### Biaxial strain in the (001) plane needed for a given mean nearest-neighbour distance in TlAgI2 (I4/mcm)

For TlAgI2 (I4/mcm), the biaxial strain in the (001) plane is sought at which the mean nearest-neighbour distance comes to 3.0385 Å (within 0.0005 Å). The runs use PBEsol in CP2K. The accessible settings are limited to -1, -0.5, 0, +0.5 and +1 %.

The first run, at 0 %, gives 3.0363 Å. So far the value is too low, and stretching a crystal usually moves its atoms apart. Hence the next run uses +1 %. Result: 3.0410 Å. A linear estimate from the last two runs gives about +0.47 %. The next run uses the nearest setting, +0.5 %, and gives 3.0386 Å. The target 3.0385 Å is met within the tolerance, and the search ends.